Candidates are taken from 12 crystals that contain bismuth and calculated one by one with GPAW 26.7.0 at the r2SCAN level, until one has an effective hole mass within 0.07 mₑ of 3.15 mₑ.

Earlier calculations give the following band gap for each candidate.

```
candidate,band gap (eV)
Tl2AgBiCl6 (Fm-3m),2.0
Li2ScBiS4 (C2/m),1.8
Sn2Bi2O7 (Fd-3m),3.1
CsNa2Bi (Heusler),0.7
Ag3BiS3 (R3c),1.1
Li6BiSb (Pmmn),0.9
LaBiO3 (P-3m1),2.8
BiBr3 (P6_3/m),3.0
YBi3Cl12 (Im-3m),2.5
In2BiSe4 (P4/nnc),2.0
Cs2AgBiBr6 (Fm-3m),1.6
AgHgBiS3 (Cc),1.5
```

For crystals that contain bismuth, earlier results indicate that the effective hole mass is mostly larger where the band gap is larger. Candidates are selected accordingly. The search starts with AgHgBiS3, which gives 0.79 mₑ. The result falls short of the target. The next choice, Sn2Bi2O7, has a larger band gap of 3.1 eV and gives 3.20 mₑ. This crystal fits the search, which ends after two runs.